### Which of the crystals that contain arsenic has the band gap I was after

The question is which of 12 crystals that contain arsenic has a band gap of 1.8 eV, within 0.1 eV. I calculated the band gap one candidate at a time with r2SCAN in VASP 6.6.1. Earlier calculations give the formation energy of each candidate, listed in the table below.

```
candidate   structure  formation energy (eV/atom)
InAs             Pa-3                     -0.2707
Zn2SiSnAs4        I-4                     -0.2666
AlSbAs2         P-4m2                     -0.0070
In4AsN3          Pmm2                     -0.0519
ThSc3As4        Pm-3m                     -1.5337
Ga2InAs2P       I-4m2                     -0.4190
Ga8AsP7            Cm                     -0.5101
Li7TaAs4         C2/c                     -0.8437
NaAs3H2O9         P-1                     -1.3787
CuAg5As2S8         C2                     -0.1747
AlInAs2         P-4m2                     -0.4996
GaInAs2          Amm2                     -0.4062
```

Earlier results for crystals that contain arsenic suggest that the band gap is mostly smaller when the formation energy is higher. That guided my choice. The first candidate is CuAg5As2S8, and its band gap comes out as 0.6 eV. To bring the value up, Li7TaAs4 is chosen for its lower formation energy (-0.8437 eV/atom). Result: 1.9 eV. That matches 1.8 eV, so this is the crystal I was after, found in two runs.